# Choosing the biaxial strain in the (100) plane for a wanted strain normal to the plane of Ti2SeS (Imm2)

Question: at which biaxial strain in the (100) plane does the strain normal to the plane of Ti2SeS (Imm2) reach −1.037 %, within 0.100 %? Calculations with PBE in Quantum ESPRESSO answer it. Settings are limited to -1.5, -0.75, +0.75 and +1.5 %.

The search starts at +0.75 %, which gives −0.554 %. Because a crystal that is stretched in a plane usually gets thinner across it, a value that is too high points to +1.5 % as the next setting. It gives −1.056 %. With this result inside the tolerance, the search is complete.